To answer at which biaxial strain in the (0001) plane the density of GeS (R3m) reaches 4.54 g/cm³ within 0.01 g/cm³, runs with LDA in VASP are carried out. Within this work, runs are possible at -1.5, -0.75, 0, +0.75 and +1.5 % and at no other settings.

At 0 %, the first run yields 4.61 g/cm³.

It is known that stretching a crystal usually lowers its density. With the present value too high, the next run therefore uses +1.5 %, which yields 4.54 g/cm³. This is within the tolerance, so the search ends here.